Goal: a minimum direct gap of 2.99 eV for AgHF2 (R-3m), within 0.04 eV, by adjusting the thickness of a film with (11-20) faces. All runs use r2SCAN in VASP. Runs are possible at 3.7, 5.5, 7.4 and 9.2 Å, and at no settings outside this list.

The first run, at 5.5 Å, gives 2.47 eV. The value is below the target. With a single run I cannot tell which direction raises it, so I try 9.2 Å next and get 2.22 eV. That moved away from the target. I turn around and try 3.7 Å, which gives 3.00 eV. So the answer is 3.7 Å, with 3.00 eV, found in three runs.